**Search over pressure for a chosen lattice parameter c in YH2F (P4/mmm)**

This section records a search for the pressure that brings the lattice parameter c of YH2F (P4/mmm) to 4.2354 Å, with a tolerance of 0.0040 Å. All runs use vdW-DF-C09 in SIESTA. Calculations are available only at the following settings: 0, 1.5, 3 and 6 GPa.

The search begins at 1.5 GPa, which gives 4.2901 Å. The next run uses 6 GPa and gives 4.2341 Å. This choice follows from the value so far being too high, since pressure usually shortens the lattice parameters.

With 4.2341 Å at 6 GPa, the target is reached. By interpolation, the value would be exactly 4.2354 Å at about 5.90 GPa.